For MgO (rock salt), the share of Mg replaced by Zn giving a lattice parameter a of 4.2353 Å within 0.0030 Å is located with PET-MAD-S 1.6+D3(BJ) calculations in UPET. Calculations can be carried out only at 0, 25, 50, 75 and 100 %.

The calculation at 0 % yields 4.1815 Å. A result below the target was obtained at the very first setting, which lay at one end of the range. Only one direction was therefore left open, and 25 % was run next, giving 4.1984 Å.

From a straight line through the last two results, the target is expected at about 80 %. The run at 75 %, the nearest possible, gives 4.2368 Å. Since the target is reached within the tolerance, the search is complete.

The runs are summarised in the following table, in order of execution.

| share replaced (%) | a (Å) |
|---|---|
| 0 | 4.1815 |
| 25 | 4.1984 |
| 75 | 4.2368 |